We looked for a crystal with a density of 4.4 g/cm³, give or take 0.2 g/cm³, among 12 crystals of space group Pm that contain nitrogen. Candidates were calculated one by one with MACE-MPA-0 in MACE. Here is the mean atomic mass of every candidate, known beforehand:

```
candidate,mean atomic mass (u)
AlIn5As5N,82
YAl2GaN4,34
TaNb3N4,64
HfSi2GeSn2N8,47
ZrZnAl2N4,33
Si2GeN4,26
YAlGa2N4,39
TiRuWN3,62
GeSn2N4,52
Ga2B2SbAsN2,48
Ta3Nb3C4N2,75
Hf2Si2GeSnN8,51
```

The choice is guided by earlier results for crystals of space group Pm that contain nitrogen, where the density is mostly higher when the mean atomic mass is higher.

1. The first candidate is HfSi2GeSn2N8, with a density of 5.7 g/cm³.
2. That is too high, so next comes a crystal with a lower mean atomic mass: YAlGa2N4, at 39 u. It gives 5.0 g/cm³.
3. Drawing a straight line through the last two points, the target should sit near a mean atomic mass of 32 u. ZrZnAl2N4 is nearest among those left, with 33 u, and comes out at 4.5 g/cm³.

So this is the crystal we were looking for.